Among 13 crystals that contain cobalt, the one sought has a density of 5.09 g/cm³, allowing 0.20 g/cm³. Its density is obtained candidate by candidate with r2SCAN in the unnamed code.

Each candidate's mean atomic mass, known beforehand, is given in the following table.

| candidate | structure | mean atomic mass (u) |
|---|---|---|
| Cs2LiCoF6 | R-3m | 44.6 |
| Co2RuSi6 | P-3m1 | 43.0 |
| Co2NiTe4 | spinel | 98.1 |
| HfCo4Ge6 | I-42m | 77.3 |
| CoPtSiGe | Pm | 88.7 |
| FeCo5 | P-62m | 58.4 |
| Nb5VCoRh | Pmm2 | 84.7 |
| CoNi2RuSi8 | P2/m | 41.8 |
| Ta2Al3Co | R-3m | 83.6 |
| TaNb5Co4Cu2 | I4/mmm | 84.0 |
| LiCoO2 | R-3m | 24.5 |
| Ta3Nb3Co4Cu2 | I4/mmm | 98.7 |
| Nb3Al5Co4 | Pm | 54.1 |

For crystals that contain cobalt, earlier results show that the density is mostly higher where the mean atomic mass is higher. This rule guides which candidate comes next. A first calculation, for FeCo5, yields 8.95 g/cm³. With the result too high, LiCoO2 is chosen for its lower mean atomic mass of 24.5 u. It returns 5.12 g/cm³. The search ends here, since this crystal meets the target of 5.09 g/cm³.